Target: a Fermi velocity of 4.16 ×10⁵ m/s, within 0.01 ×10⁵ m/s, among 8 crystals of space group P4/mmm that contain silicon. Candidates are computed one by one using PBE in Elk.

Each candidate with its known mean atomic mass:

```
candidate	mean atomic mass (u)
HfSiN2	58.6
CoPdSi2	55.4
CoNiSi2	43.4
CoMoSi2	52.8
CoRuSi2	54.0
TiNiSi2	40.7
TiPtSi2	74.8
TiIrSi2	74.1
```

Among crystals of space group P4/mmm that contain silicon, a higher mean atomic mass has mostly gone with a higher Fermi velocity in earlier results. The choice follows this.

The search begins with TiIrSi2, at 4.37 ×10⁵ m/s. Too high. Next is HfSiN2, with the lower mean atomic mass of 58.6 u, giving 7.32 ×10⁵ m/s. The result for HfSiN2 moved away from the target, against the rule of thumb, so the mean atomic mass is not all that counts. The search continues. Since the value is too high, we pick TiNiSi2 with its lower mean atomic mass (40.7 u) and obtain 4.17 ×10⁵ m/s. This lies close enough to the target of 4.16 ×10⁵ m/s, which makes this crystal the answer.